The task is to find the strain along [001] under uniaxial stress at which PdPtSi2 (Pmc2_1) has a volume per atom of 15.22 Å³, to within 0.01 Å³. I use rev-vdW-DF2 in CP2K for the runs. The workflow only runs at a fixed set of settings, so I can choose among -2, -1, 0, +1 and +2 % and no other values.

Starting at +1 %, I get 15.28 Å³. So far the result has been too high. Stretching a crystal usually gives it more volume, which is why I chose -1 % for the next run. The result was 15.17 Å³. Drawing a straight line through the last two points, I expect the target at about -0.1 %. The run at 0 %, the nearest setting, gives 15.22 Å³. The value is within the tolerance, which completes the search in three runs.